We want to find the strain along [0001] under uniaxial stress at which MgCN2 (R-3m) has a minimum direct gap of 4.50 eV, within 0.01 eV. The runs are done with rev-vdW-DF2 in VASP 6.6.1. Keep in mind that calculations are available only at -3, -2, -1 and 0 %, so the answer has to be one of these settings.

At 0 %, the first calculation yields 4.56 eV. Result of the first run, at an extreme setting: too high. Settings on one side are therefore excluded, and -2 % is run next. It gives 4.46 eV. A linear estimate from the last two points puts the target near -1.2 %. We take the closest setting, -1 %, and obtain 4.52 eV. Between -2 % and -1 % there is no further setting to try, and neither of them is within the tolerance of the target, which lies between their results. The best we can report is -1 %, giving 4.52 eV. If we draw a straight line between the two results, it crosses 4.50 eV near -1.3 %.